At which share of Re replaced by V does the volume per atom of AlRe3 (Fm-3m) come to 14.15 Å³? The answer is found by calculations with PBEsol in GPAW. A deviation of up to 0.06 Å³ is accepted. Runs are possible only at the following settings: 0, 33.3, 66.7 and 100 %.

A first calculation is made at 100 %. It returns 13.53 Å³. An extreme setting was used first. Its result is too low. This leaves the settings on one side only. The workflow selects 33.3 % from them and obtains 14.01 Å³.

The linear estimate through the two latest points is 14 %. Rounded to an available setting, this is 0 %. The calculation there gives 14.31 Å³. The results for the neighbouring settings 0 % and 33.3 % enclose the target of 14.15 Å³. Both lie outside the tolerance. The workflow reports 33.3 % as the closest, with 14.01 Å³. A straight line through the two results crosses the target at about 18 %.